This section determines, by r2SCAN calculations in the unnamed code, the biaxial strain in the (010) plane that brings the maximum zone-centre phonon frequency without LO shift of VW3 (Cmmm) to 250.18 cm⁻¹ with a tolerance of 1.00 cm⁻¹. It should be borne in mind that the workflow permits runs at 0, +0.8, +1.6 and +2.4 % alone.

Run one is made at +1.6 % and gives 257.31 cm⁻¹. This is above the target, and a single run does not show which way to move, so a second run is made at 0 %. It gives 273.37 cm⁻¹. A straight line through the last two runs reaches the target at about +2.31 %. The nearest available setting is +2.4 %, which gives 250.39 cm⁻¹. This is within tolerance of the target, so the search ends here.